I want to know at which strain along [11-20] under uniaxial stress the uniaxial stress of SiC (P3m1) reaches -5.7 GPa, within 1.0 GPa. I answer this with Vashishta calculations in LAMMPS. The available runs cover -3, -1.5, +1.5 and +3 % and nothing in between.

Starting at -3 %, I obtain -10.5 GPa. At this point the value was too low, and it is known that more stretching needs more tensile stress. Following that, I tried +1.5 %, which gave 4.8 GPa. A straight line through the last two runs reaches the target at about -1.6 %. The nearest setting available is -1.5 %, which gives -5.2 GPa. This lies close enough to the target of -5.7 GPa, and I stopped after three runs.

Below is the full set of runs mentioned above, from first to last.

```
strain (%)  uniaxial stress (GPa)
-3                          -10.5
1.5                           4.8
-1.5                         -5.2
```